I looked for the share of P replaced by Sb that brings the density of BP (zinc blende) to 5.1 g/cm³, within 0.2 g/cm³, using PET-MAD-S 1.6 in UPET. We can only run at 0, 25, 50, 75 and 100 %, which means the closest match among those is the best we can report.

I started at 25 % and got 4.1 g/cm³. That's too low, and from one run there's no telling which way to go, so the second run is at 50 %. It gives 5.0 g/cm³. Good enough, as it's inside the tolerance, and the search ends there.